Finding the biaxial strain in the (001) plane that gives Si3Sn2 (Cm) the wanted density

Calculations with UPET 0.3.1 at the PET-OMat-S level are employed to determine the biaxial strain in the (001) plane at which the density of Si3Sn2 (Cm) equals 4.060 g/cm³ within 0.010 g/cm³. Calculations are available only at -2, -1, 0, +1 and +2 %, so the answer has to be drawn from these settings.

The first run, at -2 %, gives 4.217 g/cm³. The result so far was too high, and since stretching a crystal usually lowers its density, the next run used -1 %, which gave 4.167 g/cm³.

A straight line through the last two runs reaches the target at about +1.1 %, and the nearest available setting, +1 %, gives 4.066 g/cm³. This meets the target: at +1 % the result is 4.066 g/cm³, reached after three runs.